## A search of crystals that contain barium for a given mean nearest-neighbour distance

The mean nearest-neighbour distance is to be calculated with MACE-MPA-0 in MACE 0.3.16, one crystal at a time, until one of 12 crystals that contain barium is found with a value of 3.017 Å, within 0.020 Å. As a guide, the mean atomic mass of each candidate, already known, is listed in the following table.

```
candidate             structure  mean atomic mass (u)
BaCdSO                     Cmcm                 74.45
BaNbAl2O6                 I-42m                 38.02
Ba2TaRuO6                 Fm-3m                 65.27
BaZr2SnO6                 I-42m                 53.45
BaCdPt                    P-6m2                148.27
BaSrZr2O6                P4/mmm                 50.34
Ba4ZrHf2TiO12            I4/mmm                 61.87
BaTaNO2                  P4/mmm                 72.86
Ba2Ti3PbO9               P4/mmm                 51.30
BaReO3         cubic perovskite                 74.31
Ba3SrO4                   Pm-3m                 70.45
BaCuGe3                    Fmm2                 83.75
```

A guide for the search comes from earlier results for crystals that contain barium. Within this group, a higher mean atomic mass mostly goes with a larger mean nearest-neighbour distance.

Candidate 1 is BaCdSO, giving 2.470 Å.

Because the last result falls short of the target, BaCdPt is taken next for its higher mean atomic mass of 148.27 u. Its result is 3.018 Å.

This crystal is the one that was looked for, so the search ends here.